## Which strain along [010] under uniaxial stress brings AuPdBi8 (C222) to the wanted volume per atom

The question was at which strain along [010] under uniaxial stress the volume per atom of AuPdBi8 (C222) reaches 28.11 Å³, within 0.01 Å³. I answered it with PBEsol calculations in VASP 6.6.1. For the setting itself, the options are limited to -2.25, -1.5, -0.75 and 0 %.

The run at 0 % came first, with 28.26 Å³.

With the current value too high, and given that stretching a crystal usually gives it more volume, the sensible next step was −1.5 %. It produced 28.11 Å³. With that, the target of 28.11 Å³ is met within the tolerance, and the search is done.